Finding a crystal with a given transverse speed of sound among crystals of three elements

Among 13 crystals of three elements, which one has a transverse speed of sound of 3.629 km/s, within 0.080 km/s? To answer this, we calculate the transverse speed of sound with CHGNet 0.3.0 in the chgnet package, one candidate after another.

For each candidate, the volume per atom has already been calculated. We collect these values here.

| candidate | structure | volume per atom (Å³) |
|---|---|---|
| ScInO3 | R3c | 12.6 |
| Ba3PbO | Pm-3m | 34.2 |
| TaV3O8 | C2/m | 10.9 |
| GaAlSb2 | P-4m2 | 29.8 |
| Ta3VO8 | P2/m | 12.2 |
| ZnCdO2 | Cm | 14.6 |
| Mg2Cd3Se5 | I-4m2 | 29.0 |
| LiTiO2 | P4/mmm | 8.8 |
| Ta3VO10 | P1 | 12.1 |
| Sr3BiP | Pm-3m | 38.3 |
| HfPbO3 | cubic perovskite | 14.3 |
| Mg2SeS | P-4m2 | 25.1 |
| LiNbO3 | R3c | 11.2 |

Among crystals of three elements, a larger volume per atom mostly goes with a lower transverse speed of sound. We use this to guide the search.

First, HfPbO3 is calculated. Its transverse speed of sound is 2.443 km/s.

The value is too low. A smaller volume per atom is called for, so LiTiO2 comes next (8.8 Å³). The result is 3.647 km/s.

The target is reached with LiTiO2, at 3.647 km/s. In total, two runs were needed.